## Determination of the biaxial strain in its plane that yields a target electron affinity in Ge2SeS (single layer)

For Ge2SeS (single layer), the biaxial strain in its plane is sought at which the electron affinity comes to 3.414 eV, with a tolerance of 0.006 eV. The runs are PBEsol calculations performed in GPAW. The available runs are restricted to 0, +0.5, +1 and +2 %, and no intermediate settings can be computed.

Starting at 0 %, the calculation returns 3.376 eV. The search began at an extreme of the available settings. The value obtained there was too low, which leaves only settings on one side. Of these, +0.5 % is taken next and gives 3.377 eV. The value moved towards the target but not far enough. Continuing in the same direction, the run at +1 % gives 3.416 eV. The target, 3.414 eV, is thus reached within the tolerance after three runs. The setting at which the value would be exactly 3.414 eV is estimated by interpolation as about +0.974 %.

A complete record of the runs described above, in the order in which they were made, is given in the following table.

```json
[
  {"strain (%)": 0, "electron affinity (eV)": 3.376},
  {"strain (%)": 0.5, "electron affinity (eV)": 3.377},
  {"strain (%)": 1, "electron affinity (eV)": 3.416}
]
```